At which share of Se replaced by S does the bulk modulus of Zn4TeSe3 (Amm2) reach 59.2 GPa, within 0.5 GPa? We answer this with PET-MAD-S 1.6 calculations in UPET. Only the settings 0, 33.3, 66.7 and 100 % are available for runs.

The first run, at 0 %, gives 56.1 GPa. The first result, taken at an end of the range, was too low. This leaves only one direction open. Running with 33.3 % gives 59.2 GPa. This meets the target of 59.2 GPa within the tolerance, and the search stops.